Which of 12 crystals of space group Cm has a maximum zone-centre phonon frequency without LO shift of 228.3 cm⁻¹, within 20.0 cm⁻¹? The maximum zone-centre phonon frequency without LO shift is calculated for one candidate at a time with PET-OMat-S+D3(BJ) in UPET 0.3.1. For each candidate, the volume per atom is already known from earlier calculations:

| candidate | volume per atom (Å³) |
|---|---|
| ZnCd6Te6S | 32.146 |
| Ga3InSbAs3 | 25.682 |
| Al5As4P | 22.233 |
| In5As4P | 27.954 |
| AlGa4As5 | 22.917 |
| Mg4Te3S | 29.884 |
| As4Se3S3 | 22.018 |
| Ti2TaVO8 | 12.624 |
| Al4B3P7 | 16.058 |
| Bi3SbTe5S | 32.299 |
| ScSb3Te2Se4 | 27.202 |
| Al3SbAsP | 23.759 |

Among crystals of space group Cm, a larger volume per atom has mostly gone with a lower maximum zone-centre phonon frequency without LO shift in earlier results, and the search uses this as a guide.

The first candidate is Ga3InSbAs3, with a maximum zone-centre phonon frequency without LO shift of 255.4 cm⁻¹. To bring the value down, a crystal with a larger volume per atom is chosen: In5As4P, at 27.954 Å³. It gives 304.6 cm⁻¹. The result for In5As4P does not follow the rule of thumb and lies further from the target. Other factors besides the volume per atom play a part, and the search goes on. Since the value is too high, the search turns to a larger volume per atom, choosing Mg4Te3S (29.884 Å³). It gives 316.1 cm⁻¹. With Mg4Te3S, the value moved the wrong way despite the rule of thumb, showing that the volume per atom alone does not decide the outcome. The search continues from here. Since the value is too high, the search turns to a larger volume per atom, choosing Bi3SbTe5S (32.299 Å³). It gives 217.5 cm⁻¹. That matches the target of 228.3 cm⁻¹, and the search stops with this crystal.